# Crystals that contain zirconium: search by maximum zone-centre phonon frequency without LO shift

The goal is to find, among 12 crystals that contain zirconium, one with a maximum zone-centre phonon frequency without LO shift of 243 cm⁻¹ ± 20 cm⁻¹. Each candidate is calculated with PBEsol in the unnamed plane-wave code. The mean nearest-neighbour distance of each candidate is known from earlier calculations:

| candidate | structure | mean nearest-neighbour distance (Å) |
|---|---|---|
| Zr3GeO8 | Cmmm | 1.9877 |
| ZrTe | NiAs type | 2.8976 |
| MgZr2Ti | P4/mmm | 2.9792 |
| ZrHfTi2N4 | I-4m2 | 2.1597 |
| ZrVMo2 | P2/m | 2.6613 |
| ZrNb2CN2 | Imm2 | 2.1973 |
| Zr3Al3Cu2Pd | P-62m | 2.5980 |
| BaSrZr2O6 | Amm2 | 2.2005 |
| Zr2GaC | P6_3/mmc | 2.4511 |
| ZrTaTe2Se2 | P2/m | 2.6772 |
| Zr2AlSi2 | Immm | 2.5657 |
| ZrHf2NbN4 | I-4m2 | 2.2235 |

In earlier results for crystals that contain zirconium, the maximum zone-centre phonon frequency without LO shift is mostly lower where the mean nearest-neighbour distance is larger. The search relies on this within these crystals.

First, Zr3GeO8 is calculated, giving a maximum zone-centre phonon frequency without LO shift of 777 cm⁻¹.

That is too high, so a crystal with a larger mean nearest-neighbour distance comes next: ZrTe, with a mean nearest-neighbour distance of 2.8976 Å. It gives 201 cm⁻¹.

The value falls short. ZrTaTe2Se2, with a smaller mean nearest-neighbour distance of 2.6772 Å, is tried next and gives 242 cm⁻¹.

This crystal meets the target of 243 cm⁻¹ within tolerance, so the search stops.